Matching a wanted maximum zone-centre phonon frequency without LO shift with one of the crystals that contain bismuth

Here the search runs over crystals, not settings: 11 crystals that contain bismuth, each calculated in turn with SevenNet-l3i5 in SevenNet, until one has a maximum zone-centre phonon frequency without LO shift of 610 cm⁻¹ within 20 cm⁻¹.

From earlier calculations we already know the bulk modulus for each candidate:

```json
[
  {"candidate": "Bi4PIO4", "structure": "C2/m", "bulk modulus (GPa)": 46.9},
  {"candidate": "TlBiSeS", "structure": "C2/m", "bulk modulus (GPa)": 35.9},
  {"candidate": "ScFeBi2O6", "structure": "R3", "bulk modulus (GPa)": 103.7},
  {"candidate": "AlFeBi2O6", "structure": "R3", "bulk modulus (GPa)": 102.5},
  {"candidate": "Pd3Bi2Se2", "structure": "R-3m", "bulk modulus (GPa)": 68.8},
  {"candidate": "Ag3Bi2SbTe6", "structure": "P-3m1", "bulk modulus (GPa)": 47.5},
  {"candidate": "NiBiO3", "structure": "cubic perovskite", "bulk modulus (GPa)": 175.8},
  {"candidate": "RbBiF4", "structure": "R-3m", "bulk modulus (GPa)": 42.2},
  {"candidate": "AlBBiAs", "structure": "P3m1", "bulk modulus (GPa)": 51.4},
  {"candidate": "RbBiO2", "structure": "R-3m", "bulk modulus (GPa)": 64.1},
  {"candidate": "Cs2Pb3Bi", "structure": "R-3m", "bulk modulus (GPa)": 24.4}
]
```

In earlier results for crystals that contain bismuth, the maximum zone-centre phonon frequency without LO shift mostly rises with the bulk modulus, so a higher bulk modulus points to a higher maximum zone-centre phonon frequency without LO shift. This guides our choice.

1. The calculation for RbBiF4, the first candidate, gives 418 cm⁻¹.
2. That is too low, so the next crystal should have a higher bulk modulus: Pd3Bi2Se2, with 68.8 GPa. It gives 210 cm⁻¹.
3. Pd3Bi2Se2 does not follow the rule of thumb, since its result is further from the target. So bulk modulus is only a rough guide, and the search continues. Since the value is too low, the next candidate has a higher bulk modulus: NiBiO3 with 175.8 GPa, giving 622 cm⁻¹.

This is the crystal we were looking for.